Sought: the pressure that brings the volume per atom of Co2Cu4PdPt (P4mm) to 12.02 Å³, within 0.04 Å³. Each run uses CHGNet 0.3.0 in the chgnet package. The available settings are 0, 5, 10 and 15 GPa. No other setting can be run.

Starting at 0 GPa, the result is 12.65 Å³.

It is known that pressure lowers the volume per atom. Because the current value is too high, the next run used 10 GPa and obtained 12.00 Å³.

That result is within the tolerance, and the search stops after two runs.